We searched for the share of Te replaced by Se that brought the density of Bi3SbTe4S2 (Cm) to 6.97 g/cm³, to within 0.01 g/cm³, using rev-vdW-DF2 calculations in VASP. Only a fixed set of settings was available for the simulations: 0, 25, 50, 75 and 100 %.

The search began at 0 %, which gave 7.04 g/cm³. Since the first run, at one end of the settings, had landed too high, the remaining candidates all lay on one side of it. The calculation at 50 % followed and returned 6.88 g/cm³. A linear estimate from the last two runs put the target near 22 %, so the run was made at 25 %, the closest setting available. It gave 6.97 g/cm³. With that, the target of 6.97 g/cm³ was met, and the search stopped.